This memo sets out a search for the biaxial strain in the (0001) plane giving TiPBr (P-6m2) a volume per atom of 23.2 Å³ within 0.1 Å³, using rVV10 calculations in the unnamed code. Calculations can only be run at the following settings: -1.5, -0.75, 0, +0.75 and +1.5 %.

A first calculation at 0 % yields 23.5 Å³.

Because stretching a crystal usually gives it more volume, a value that is too high points towards -0.75 %. That setting is run next and yields 23.2 Å³. That lies within tolerance, and no further runs are needed.